# Selection by formation energy within crystals of four elements

Among 11 crystals of four elements, a crystal is sought whose formation energy lies within 0.090 eV/atom of -0.415 eV/atom. The formation energy is obtained candidate by candidate from PBEsol calculations in SIESTA 5.4.2. The mean atomic mass of each candidate is already known and is listed in the following table.

| candidate | mean atomic mass (u) |
|---|---|
| HfNbW2Si4 (Pmm2) | 93.93 |
| Cs2CuAsCl6 (Fm-3m) | 61.70 |
| TiTa2NbO8 (Imm2) | 52.56 |
| Zr2TiTaSi4 (Pmm2) | 65.45 |
| GeSnPb6C4 (C2) | 123.55 |
| AlInHgTe4 (I-4) | 121.83 |
| InCdPS (R3m) | 72.57 |
| LiMg2Co3O8 (R3m) | 25.74 |
| Sr2CdWO6 (Imm2) | 56.75 |
| ZrTa3WC5 (Cm) | 87.80 |
| YSc2InN4 (I-4m2) | 43.71 |

Among crystals of four elements, earlier results indicate that a higher mean atomic mass mostly goes with a higher formation energy. The selection of candidates is guided accordingly. The first candidate is GeSnPb6C4, whose formation energy comes out as 1.233 eV/atom. The last result is too high, so a crystal with a lower mean atomic mass was taken next: InCdPS, with a mean atomic mass of 72.57 u. It gave -0.459 eV/atom. The result matches the target of -0.415 eV/atom, so this is the crystal that was looked for.